Tuning the density of CuSn4 (Ccce) by varying the biaxial strain in the (001) plane

The question is at which biaxial strain in the (001) plane the density of CuSn4 (Ccce) reaches 7.188 g/cm³, within 0.020 g/cm³. I answered it with PBE calculations in GPAW. Runs are restricted to the following settings: -2, -1, 0, +1 and +2 %.

At -1 %, the first calculation gives 7.387 g/cm³. So far the value is too high. The next setting follows from the fact that stretching a crystal usually lowers its density, which points to +1 %. Its result is 7.202 g/cm³. The value is acceptably close to 7.188 g/cm³, so no further runs are needed.